Selecting among crystals that contain indium by effective hole mass

Target: an effective hole mass of 0.221 mₑ, within 0.020 mₑ. Candidates: 11 crystals that contain indium. Method: SCAN+rVV10 in VASP 6.6.1, one crystal per run. The minimum direct gaps of the candidates, known from earlier calculations, are as follows:

```
candidate    structure  minimum direct gap (eV)
YInSeS             R3m                     2.43
ScInSeS            R3m                     1.67
LiIn3Sb2Te2      P-4m2                     0.38
InBiS3             R3m                     1.38
In3AsP2          I-4m2                     0.62
InBiSe3            R3m                     0.97
AlGaInP3          P3m1                     1.46
AlGaIn4N6         P3m1                     0.54
In3AsP2          P-4m2                     0.62
InB4Sb4P           I-4                     1.32
MgGaInS4           R3m                     1.38
```

For crystals that contain indium, previous results indicate that the effective hole mass mostly rises with the minimum direct gap: a larger minimum direct gap tends to mean a larger effective hole mass. The choice of candidate follows this trend.

The first candidate is InBiS3, and its effective hole mass comes out at 0.724 mₑ.

That is above the target, so the next candidate should have a smaller minimum direct gap: LiIn3Sb2Te2, whose minimum direct gap is 0.38 eV. It gives 0.116 mₑ.

The last two results, joined by a straight line, indicate a minimum direct gap of about 0.55 eV. The next candidate is therefore AlGaIn4N6, whose minimum direct gap of 0.54 eV is closest, and the calculation gives 0.218 mₑ.

This crystal falls within the tolerance of the target, so the search ends with it.